At which biaxial strain in the (001) plane does the mean nearest-neighbour distance of Fe2Ni3Pd3 (Pm) reach 2.5479 Å, within 0.0009 Å? Calculations with PET-OMat-S in UPET 0.3.1 answer this. Runs can be made at -1.5, -0.75, 0, +0.75 and +1.5 % only.

The search starts at -0.75 %. This gives 2.5354 Å.

The result so far was too low. Since stretching a crystal usually moves its atoms apart, the next run used +0.75 %. It gave 2.5481 Å.

The result lies within the tolerance. No further runs were needed.